Among 12 crystals of three elements, I looked for one with a density of 7.5 g/cm³ to within 0.2 g/cm³. The calculations were done with PBE in VASP, one candidate at a time. Here are the candidates with their mean atomic masses, which are known in advance:

```
candidate                  mean atomic mass (u)
GeSnTe3 (R3c)                             114.8
La2Zr3O (P-6m2)                            94.6
TaAl5B (P-6m2)                             46.7
Ge2Te3O (R-3m)                             90.7
TiWSi3 (cubic perovskite)                  63.2
In2PtSe2 (Immm)                           116.5
ZnSnS2 (P4/mmm)                            62.1
LiHf3As2 (P6/mmm)                         115.4
CaHf3O2 (P6/mmm)                          101.3
TiPdSe4 (P-6m2)                            78.4
RuWAs3 (cubic perovskite)                 101.9
ZrHf2Ge2 (P6_3/mmc)                       118.7
```

For crystals of three elements, earlier results suggest that the mean atomic mass and the density mostly rise together: a higher mean atomic mass tends to mean a higher density. I chose the candidates with this in mind. I started with ZnSnS2, which gave 4.7 g/cm³. That is too low, so the next candidate has a higher mean atomic mass: La2Zr3O, with 94.6 u. It gave 6.4 g/cm³. A straight line through the last two results puts the target at a mean atomic mass of about 115.6 u. Of the candidates left, LiHf3As2 comes nearest, at 115.4 u, and it gave 8.3 g/cm³. Drawing a straight line through the last two results, the target should lie near a mean atomic mass of 106.6 u. The closest remaining candidate is RuWAs3 (101.9 u), which gave 7.6 g/cm³. Since that is close enough to 7.5 g/cm³, this crystal is the one the search was meant to find, and the search ends after four runs.